Task: find the pressure at which the minimum direct gap of MgGeAs2 (I-42d) reaches 1.15 eV, within 0.02 eV. Calculations with MS-PBEl in VASP 6.6.1 answer this. Runs are possible only at 0, 1.5, 3 and 4.5 GPa.

Starting at 4.5 GPa yields 1.43 eV.

Already at an end of the range, the first run gave a value that is too high. That leaves settings on one side only. Next is 3 GPa, which gives 1.31 eV.

Drawing a straight line through the last two results puts the target at about 1.0 GPa. The run at 1.5 GPa, the nearest setting, gives 1.16 eV.

Here the search ends, since the result is within the tolerance.